**Crystals that contain magnesium screened by effective hole mass**

Which of 9 crystals that contain magnesium had an effective hole mass of 0.247 mₑ, to within 0.010 mₑ, was determined by calculating one candidate at a time with PBE in GPAW 26.7.0 with local orbitals. Earlier calculations had already given the band gap of every candidate. These values were as follows.

| candidate | band gap (eV) |
|---|---|
| Mg4Te3Se (P3m1) | 1.84 |
| MgZnCd2Te3Se (Pmm2) | 0.86 |
| MgZnSeS (P3m1) | 1.61 |
| Mg4TeSeS2 (Pm) | 1.86 |
| MgZnCd2Te4 (Ama2) | 0.99 |
| Mg2Zn2TeSeS2 (P1) | 1.40 |
| Mg5Cd5Se8S2 (Cm) | 1.20 |
| Mg2BeSeS2 (P3m1) | 2.40 |
| MgZnCd2Te4 (Aem2) | 1.06 |

Since earlier results for crystals that contain magnesium had mostly paired a larger band gap with a larger effective hole mass, this relation was used to pick the next candidate.

The first candidate was Mg2BeSeS2, with an effective hole mass of 0.539 mₑ. This was too high, so a crystal with a smaller band gap came next: Mg5Cd5Se8S2, with 1.20 eV. It gave 0.405 mₑ. The result exceeded the target, and MgZnCd2Te4 (Ama2), whose band gap was 0.99 eV, was chosen for its smaller band gap. It gave 0.237 mₑ. This was the crystal that had been looked for, and the search ended.